Using VASP 6.6.1 with PBEsol, runs at several settings were made to find the pressure at which the lattice parameter a of ZrNbV2Si4 (Pmm2) is 3.512 Å, within 0.002 Å. Only the settings 0, 4, 8 and 12 GPa were available for the runs.

The search begins at 12 GPa, where the result is 3.499 Å. Physics gives a clear hint here: pressure usually shortens the lattice parameters. With the value too low, the next setting to try was 8 GPa, and it produced 3.512 Å. As this falls within the allowed deviation from 3.512 Å, the search stopped here, having taken two runs in total.